One candidate at a time, PBE calculations in the unnamed code give the shear modulus of 13 crystals that contain lead, until one reaches 34 GPa within 3 GPa.

Earlier calculations give the volume per atom of each candidate, listed below.

| candidate | structure | volume per atom (Å³) |
|---|---|---|
| Ti2CdPb | Pmmm | 19.88 |
| GePbC2 | P3m1 | 15.42 |
| GePb2 | I-4m2 | 36.85 |
| Be3PbO4 | P-62c | 10.61 |
| Ba2TiPbO6 | P4/mmm | 14.67 |
| ZrTiPb2O6 | Fm-3m | 13.51 |
| Pb7SeS6 | C2/m | 27.53 |
| Na2CdPb | F-43m | 26.43 |
| CaZr2PbO6 | Cmmm | 13.98 |
| Sr2TiPbO6 | P4/mmm | 13.95 |
| CdPb2TeSe2 | Immm | 29.50 |
| InPt5Pb | P4/mmm | 18.60 |
| Ba4ZrHf2PbO12 | I4/mmm | 15.25 |

In crystals that contain lead, earlier results link a larger volume per atom mostly to a lower shear modulus. This trend guides which candidate comes next.

1. First, CaZr2PbO6 is calculated: 82 GPa.
2. The value is above the target. A candidate with a larger volume per atom, Na2CdPb at 26.43 Å³, gives 10 GPa.
3. Linear estimation from the last two results suggests a volume per atom near 22.28 Å³. Among the remaining crystals, Ti2CdPb with 19.88 Å³ is closest and gives 43 GPa.

After three runs, the search ends without a match. The results so far and the rule guiding the search place the wanted volume per atom between 19.88 Å³ and 26.43 Å³, and no untried candidate falls in that range. The closest result was that of Ti2CdPb, at 43 GPa.